The question here is at which biaxial strain in the (001) plane the electronic permittivity of TiO2 (I4_1/amd) reaches 6.73, within 0.01. We answer it with PBE calculations in Quantum ESPRESSO. Runs can be done at -1.2, 0, +1.2 and +2.4 %, but not at any setting in between or beyond.

The search begins at 0 %, with a result of 6.65. We are below the target, and with only one run we cannot say which way to go. Trying +2.4 % gives 6.73. This lies within the tolerance, and we stop here after two runs.